Which of these 13 crystals of three elements has an electronic permittivity of 4.75? We accept anything within 0.20 and check candidates one by one with PBE calculations in VASP.

We start from what earlier calculations tell us about the minimum direct gap of each candidate:

| candidate | minimum direct gap (eV) |
|---|---|
| H4NF (P6_3mc) | 6.2 |
| Mg2ZnS3 (P-3m1) | 2.1 |
| SrZrO3 (I4/mcm) | 3.7 |
| Ca3PI3 (Pm-3m) | 1.3 |
| NaYO2 (R-3m) | 4.3 |
| Al3InN4 (C2/m) | 2.9 |
| YAlO3 (Pnma) | 5.7 |
| NaAg3I4 (P-43m) | 1.8 |
| MgZnSe2 (P6_3mc) | 1.6 |
| CaMgF4 (Cmmm) | 6.7 |
| Ag2PtF6 (P-3m1) | 2.1 |
| BSbO4 (P3_121) | 2.3 |
| GeSnSe4 (I-4) | 1.4 |

Earlier results for crystals of three elements show that those with a larger minimum direct gap mostly have a lower electronic permittivity, and we use this to guide the choice.

Our first choice is CaMgF4, and we get 2.04.

With the value below the target, SrZrO3 is tried next for its smaller minimum direct gap of 3.7 eV. The result is 4.62.

This result is close enough to 4.75, which makes it the crystal we were after.